This search concerns SiC (wurtzite): which strain along [0001] under uniaxial stress brings its volume per atom to 10.68 Å³, within 0.03 Å³? Each run is a calculation with r2SCAN in GPAW. The available settings are limited to -3, -1.5, 0, +1.5 and +3 %, and no runs can be made at other values.

The initial run at 0 % gives a value of 10.40 Å³.

It is known that stretching a crystal usually gives it more volume. With the current value too low, this points to +1.5 % as the next setting, which gives 10.53 Å³.

The last two runs, joined by a straight line, point to about +3.2 %. At +3 %, the nearest setting available, the result is 10.67 Å³.

The result lies within the tolerance of the target value, so the search is complete after three runs.